Si5Ge6Sn (Cm) and the share of Ge replaced by C needed for a target lattice parameter a

At which share of Ge replaced by C does the lattice parameter a of Si5Ge6Sn (Cm) reach 13.166 Å, within 0.100 Å? Calculations with PBEsol in GPAW answer this. Only the settings 0, 16.7, 50, 83.3 and 100 % are available for calculation.

The first run, at 100 %, gives 10.488 Å. The search starts at an extreme setting, and the value there is too low. That leaves only one direction to go. Setting 50 % comes next and yields 11.909 Å. A linear estimate from the last two results points to about 6 %. We run the closest setting, 0 %, and get 13.229 Å. That is within the tolerance, so the search stops here.

Here are all the runs, in the order they were made.

| share replaced (%) | a (Å) |
|---|---|
| 100 | 10.488 |
| 50 | 11.909 |
| 0 | 13.229 |